At which biaxial strain in the (0001) plane does the static permittivity of PtSnS4 (P3m1) reach 14.58, to within 0.07? Calculations with PBE+D3(BJ) in the unnamed code answer the question. The available runs cover -0.8, 0, +0.8 and +1.6 % and nothing in between.

The search opens at 0 %, where the result is 15.03.

To see which way the value moves after a first result that is too high, we add a run at +1.6 % and obtain 16.00.

Drawing a straight line through the last two points puts the target near −0.74 %. The closest setting we can use is −0.8 %, and it yields 14.63.

With the target reached within the tolerance, no further runs are needed. In total the search took three runs.